### Screening crystals of space group P2_1/c that contain carbon for a target density

Among 13 crystals of space group P2_1/c that contain carbon, the search looks for one whose density comes to 1.903 g/cm³, give or take 0.070 g/cm³, calculating candidates one by one with r2SCAN+D3(BJ) in the unnamed plane-wave code. Each candidate comes with a known mean atomic mass, collected in the table below.

```
candidate      mean atomic mass (u)
HC2                               8
H2SeC4N                          18
HgH6C2                           26
C5Br4                            42
C5Cl4                            22
H11C19                            8
H2C3S2                           15
SnH20Se2C8Cl4                    15
ZnH6C2                           11
H9C12S2NO                        10
H3C8NOF2                         11
H2C5S2N2                         14
C5F4                             15
```

Earlier results for crystals of space group P2_1/c that contain carbon offer a useful guide: among them, a higher mean atomic mass mostly goes with a higher density. That pattern shapes the choice of which candidate to try.

First in line is H2SeC4N, with a calculated density of 2.417 g/cm³. The value lies above the target. A lower mean atomic mass is needed, and ZnH6C2, with 11 u, gives 1.902 g/cm³. This is within the tolerance of the target value, so this crystal is the answer.